# Searching crystals of four elements for a target minimum direct gap

The task: find one of 14 crystals of four elements whose minimum direct gap is 0.87 eV, within 0.10 eV. We calculate candidates one by one with PBEsol in VASP 6.6.1. The table below shows the formation energy for each candidate, taken from earlier calculations.

```
candidate,structure,formation energy (eV/atom)
Zn2Cd4Se5S,P3m1,-0.5816
KScHf2O6,I-42m,-3.2340
NaYBr2Cl2,R3m,-1.9648
LaLuMgO4,I4mm,-3.2207
Ti2GeSnO6,Fm-3m,-2.2043
Sc2AlGa3N6,Pm,-0.9483
YSc3In2N6,Amm2,-1.2464
Mg2ZrTiO6,I4mm,-2.8476
MgInSe2I,P2/m,-0.6455
NaCu2SbS4,I-42m,-0.3960
YGa2InN4,P-42m,-0.5958
MgSnSeS,R3m,-0.8475
InB4Sb4P,I-4,0.3316
KNa2ScF6,Fm-3m,-3.0892
```

Among crystals of four elements, a higher formation energy mostly goes with a smaller minimum direct gap, as earlier results show. This guides our next pick.

1. The first candidate is Zn2Cd4Se5S. Its minimum direct gap comes out as 0.60 eV.
2. Too low. Sc2AlGa3N6 has a lower formation energy, −0.9483 eV/atom. Its result is 1.41 eV.
3. A straight line through the two latest results points to a formation energy near −0.7038 eV/atom. The remaining candidate closest to this is MgInSe2I (−0.6455 eV/atom). The calculation yields 0.78 eV.

This crystal fits the target of 0.87 eV. We end the search here.